**Tuning the density of LuScSi2O7 (C2) by biaxial strain in the (010) plane**

To find the biaxial strain in the (010) plane giving LuScSi2O7 (C2) a density of 4.883 g/cm³ (tolerance 0.007 g/cm³), a series of PBEsol calculations was run in VASP. Permitted settings for the runs: -1.6, -0.8, 0, +0.8 and +1.6 %.

At 0 %, the calculated value is 4.933 g/cm³.
Stretching a crystal usually lowers its density, and the value so far is too high. The next run accordingly uses +1.6 % and yields 4.860 g/cm³.
The linear estimate is +1.10 %. The next run is therefore at +0.8 %, and it gives 4.897 g/cm³.
Settings +0.8 % and +1.6 % are adjacent among those available, and the target of 4.883 g/cm³ lies between their results. Neither result is within the tolerance. The closest is that of +0.8 %, at 4.897 g/cm³. Linear interpolation between the two results reaches 4.883 g/cm³ at about +1.10 %.